# Search over strain along [001] under uniaxial stress for the effective hole mass of LaTaO4 (P2/c)

Calculations with r2SCAN+rVV10 in the unnamed plane-wave code were used to find the strain along [001] under uniaxial stress at which the effective hole mass of LaTaO4 (P2/c) came to 1.93 mₑ, to within 0.01 mₑ. Runs were available for -1, -0.5, 0, +0.5 and +1 %, and only for these.

The first run, at 0 %, gave 1.89 mₑ. The first value fell short of the target, and a second run at −0.5 % was needed to find the direction. It gave 1.86 mₑ. The straight line through the last two points crossed the target at about +0.67 %. At +0.5 %, the nearest setting, the result was 1.91 mₑ. A straight line through the last two runs reached the target at about +0.90 %. The nearest available setting was +1 %, which gave 1.93 mₑ. This was within the tolerance, and the search ended after four runs.